The question here is at which biaxial strain in the (001) plane the density of Si7Sn (Pm) reaches 3.013 g/cm³, within 0.004 g/cm³. Calculations with PET-OMat-S in UPET 0.3.1 are used to answer it. Calculations are available only at the following settings: -1, -0.5, 0, +0.5 and +1 %.

A first calculation at 0 % yields 2.966 g/cm³. The value so far is too low. Since stretching a crystal usually lowers its density, the next setting to try is -0.5 %, which gives 2.988 g/cm³.

A linear estimate from the last two points puts the target near -1.07 %, so we run at -1 %, the closest setting, and obtain 3.010 g/cm³. That is close enough to the target of 3.013 g/cm³, and the search stops.